## Which of the crystals that contain gallium had the wanted estimated Vickers hardness

To find which of 13 crystals that contain gallium reached an estimated Vickers hardness of 3.3 GPa, within 0.1 GPa, candidates were calculated singly with SevenNet-0 in SevenNet. For each candidate, the mean nearest-neighbour distance was known from previous calculations. These values are collected in the following table.

| candidate | structure | mean nearest-neighbour distance (Å) |
|---|---|---|
| Ga3SbP2 | P3m1 | 2.409 |
| Ga7As2P5 | R3m | 2.387 |
| Ga3In3As5P | P1 | 2.508 |
| Al3GaIn2P2N4 | P1 | 2.049 |
| Al4GaB3Sb8 | Cm | 2.433 |
| Ga2InP3 | I-4m2 | 2.422 |
| GaB3P4 | P-43m | 2.037 |
| Ga4InSb4P | Cm | 2.595 |
| Al2Ga4Sb3P3 | P-4m2 | 2.473 |
| AlGaInSb3 | Cm | 2.725 |
| Al2Ga5Sb4P3 | R3m | 2.489 |
| Al3GaAs2P2 | Pm | 2.403 |
| GaInSbAs | I2_12_12_1 | 2.617 |

The choice of candidates drew on a pattern seen earlier in crystals that contain gallium: where the mean nearest-neighbour distance was larger, the estimated Vickers hardness was mostly lower. The first candidate was Ga2InP3, with an estimated Vickers hardness of 4.3 GPa. The value was too high, pointing to a larger mean nearest-neighbour distance. The next candidate, Ga4InSb4P with 2.595 Å, gave 2.5 GPa. Fitting a straight line to the two latest results gave a mean nearest-neighbour distance of about 2.518 Å. The nearest remaining candidate, Ga3In3As5P with 2.508 Å, yielded 3.4 GPa. With that result, the search had found its crystal after three runs.